The question addressed is at which biaxial strain in the (100) plane the minimum direct gap of GaAlP2 (P-4m2) comes to 1.84 eV, within 0.03 eV. It is answered with RPBE+D3 calculations in GPAW 26.7.0. Only the settings -2.4, -1.6, -0.8 and 0 % are available for runs.

The initial calculation is performed at -1.6 % and yields 1.55 eV. The value falls short of the target. Since the direction is not known from a single run, a second run is made at 0 %, giving 1.85 eV. This is within the tolerance, and the search ends after two runs. Exactly 1.84 eV is estimated, by interpolation, to be reached at about -0.053 %.